For Na2PtO2 (Immm), find the biaxial strain in the (001) plane that gives an effective electron mass of 0.840 mₑ, to within 0.004 mₑ. You compute each setting with PBE in VASP. Only the settings -2.4, -1.2, 0, +1.2 and +2.4 % are available for runs.

At 0 %, the first calculation yields 0.877 mₑ. Too high, and with only one point you cannot tell the direction. The next run, at +1.2 %, gives 0.893 mₑ. A straight line through the two latest points meets the target at roughly -2.8 %. At -2.4 %, the nearest setting, the result is 0.840 mₑ. That meets the target within the tolerance. The search ends here, after three runs.

All runs from the steps above appear in the next table, in the order in which they were made.

| strain (%) | electron mass (mₑ) |
|---|---|
| 0 | 0.877 |
| 1.2 | 0.893 |
| -2.4 | 0.840 |